We want the biaxial strain in the (110) plane at which ZrSiO4 (I4_1/amd) has a minimum optical phonon frequency of 150.4 cm⁻¹, within 1.0 cm⁻¹. To find it, runs are made with r2SCAN+D3(BJ) in the unnamed code. Calculations can be run only at the following settings: 0, +1.5, +3 and +4.5 %.

We begin at 0 %, which gives 133.0 cm⁻¹.

With the first run already at an end of the range and its value too low, there was just one direction left to go. Moving that way to +3 % gave 150.0 cm⁻¹. That is close enough to the target to count, and the search ends here.